Search over share of Se replaced by S for a target mean nearest-neighbour distance in Pb2TeSe (Pmmm)

The question is at which share of Se replaced by S the mean nearest-neighbour distance of Pb2TeSe (Pmmm) reaches 3.017 Å, within 0.004 Å. Calculations with PBEsol in the unnamed code answer it. Runs are available only at 0, 33.3, 66.7 and 100 %.

The first setting is 66.7 %. It gives 3.048 Å.
The result is too high. To learn the direction, a second run is made at 0 %. It gives 3.091 Å.
The last step went the wrong way. The next run is at 100 %, on the other side. It gives 3.017 Å.
This value lies close enough to the target of 3.017 Å. The search is complete.

The table below lists all runs described above, in the order in which they were made.

```
share replaced (%),mean nearest-neighbour distance (Å)
66.7,3.048
0,3.091
100,3.017
```